## Finding a given band gap within crystals of three elements

One at a time, 10 crystals of three elements are calculated with AM05 in Quantum ESPRESSO 7.5 until one reaches a band gap of 2.4 eV, within 0.1 eV. The geometries used here were relaxed with PBEsol in an earlier step.

Known mean atomic masses of the candidates:

<table>
<tr><th>candidate</th><th>mean atomic mass (u)</th></tr>
<tr><td>CrCo2Si (Heusler)</td><td>49.49</td></tr>
<tr><td>TaNbN2 (P-3m1)</td><td>75.47</td></tr>
<tr><td>Ga2AsP (P-4m2)</td><td>61.34</td></tr>
<tr><td>TaNbO5 (I4mm)</td><td>50.55</td></tr>
<tr><td>Al2InN3 (P-3m1)</td><td>35.13</td></tr>
<tr><td>CaMg2As2 (P-3m1)</td><td>47.71</td></tr>
<tr><td>CuRhO2 (R-3m)</td><td>49.61</td></tr>
<tr><td>CaAuAs (P6_3mc)</td><td>103.99</td></tr>
<tr><td>AlPSe4 (I-4)</td><td>62.31</td></tr>
<tr><td>Ga3As2P (Imm2)</td><td>65.00</td></tr>
</table>

In earlier results for crystals of three elements, those with a higher mean atomic mass mostly have a smaller band gap. The choice of candidate follows this trend.

The first run, on TaNbO5, yields 1.3 eV.

Since the result lies below the target, CaMg2As2 comes next, with a lower mean atomic mass of 47.71 u. Its value is 1.2 eV.

For CaMg2As2, the result moved away from the target. The mean atomic mass is only a rough guide, and another candidate comes next. A lower mean atomic mass should raise the result, so Al2InN3 (35.13 u) follows and gives 2.4 eV.

That matches the target of 2.4 eV, so this is the crystal sought. The search ends after three runs.